**The share of K replaced by Cs at which K2ICl (P4/mmm) reaches the wanted lattice parameter a**

The lattice parameter a of K2ICl (P4/mmm) should come to 5.28 Å, within 0.01 Å. I searched for the share of K replaced by Cs that does this, using r2SCAN in the unnamed plane-wave code. Keep in mind that the settings are limited to 0, 25, 50, 75 and 100 %.

First I tried 75 %. The result was 5.25 Å. That was below the target, and one run can't show the direction. A second run at 100 % gave 5.28 Å. This lies within the tolerance of the target. The search took two runs.